## Finding the biaxial strain in the (0001) plane that gives SrSb2O6 (P-31m) a specified mean nearest-neighbour distance

The task is to find the biaxial strain in the (0001) plane at which the mean nearest-neighbour distance of SrSb2O6 (P-31m) reaches 2.078 Å, within 0.002 Å. This is answered by calculations with CHGNet 0.3.0 in the chgnet package. A run may be performed at each of the settings -1.5, 0, +1.5 and +3 %, but at no other setting.

The initial calculation at 0 % yields 2.082 Å.

It is known that stretching a crystal usually moves its atoms apart. As the value so far is too high, the next setting lies on the side this indicates, and the run at -1.5 % gives 2.072 Å. Neither -1.5 % nor 0 % gives a result within the tolerance, although the target of 2.078 Å lies between them and they are neighbours among the available settings. The nearer one is 0 %, with 2.082 Å. By linear interpolation, the target would be reached at about -0.6 %.